This search determines the pressure that brings the band gap of LaGa2BiO6 (P4/mmm) to 2.650 eV, within 0.010 eV. Calculations use PBE and are performed in VASP. Runs are available only at the following settings: 0, 2.5, 5 and 10 GPa.

Run 1, at 0 GPa: 2.529 eV.

The first run used a setting at one end of the available range and gave a value below the target. Only settings on one side remain. The next run uses 2.5 GPa and gives 2.594 eV.

A straight line through the last two runs reaches the target at about 4.7 GPa. The nearest available setting is 5 GPa, which gives 2.654 eV.

The search is terminated: the tolerance is satisfied after three runs.

The following table lists the runs above in the order in which they were made.

```
pressure (GPa)  band gap (eV)
0                       2.529
2.5                     2.594
5                       2.654
```